Calculations with PBE in GPAW serve to find the share of K replaced by Cs at which the lattice parameter a of K4Ag2BiSb (Amm2) equals 7.045 Å within 0.030 Å. Calculations are available only at 0, 25, 50, 75 and 100 %.

The search starts at 0 %, which gives 6.416 Å. The first run, at the extreme end of the available settings, gives a value below the target, so only the settings on one side remain. The next is 50 %, which gives 6.794 Å.

By a linear estimate from the last two runs, the target lies at about 83 %. The nearest setting, 75 %, yields 6.862 Å. Continuing in the same direction, the run at 100 % gives 7.063 Å. With 7.063 Å at 100 %, the target is met after four runs.